My goal was to find, among 15 crystals that contain potassium, one whose effective electron mass comes to 0.73 mₑ within 0.04 mₑ. I ran r2SCAN calculations in VASP 6.6.1 for one candidate at a time. All structures had been relaxed with PBEsol first, and I used them as they were.

Earlier calculations give the band gap for each candidate, as follows:

```
candidate  structure  band gap (eV)
KLiNb2O6          C2           4.06
K4AgAuP2          Cm           1.27
KLuSn2O6      P4/mmm           2.15
KHf2BiO6        Pmm2           3.87
CsRbK2Se6         Cm           0.95
KInH2O2           Pm           0.44
KTi2BiO6      P4/mmm           2.29
K2Na2Cl2O     I4/mmm           1.56
K2LiBiCl6     P4/mmm           1.88
KSrHfBiO6      F-43m           2.05
K5NaAu2O2     I4/mmm           0.90
K2SiSnCO7     P2_1/m           3.95
KNa3I4         Pm-3m           4.33
Rb2KScF6       Fm-3m           7.47
KClO4         I4_1/a           6.18
```

I chose with one rule in mind: for crystals that contain potassium, earlier results show the band gap and the effective electron mass mostly rise together, so a larger band gap points to a larger effective electron mass. I began with K4AgAuP2 and found an effective electron mass of 0.32 mₑ. That was too low. I tried KTi2BiO6 next, with a band gap of 2.29 eV, which is larger, and found 0.74 mₑ. So this is the crystal I was looking for, and I stopped after two runs.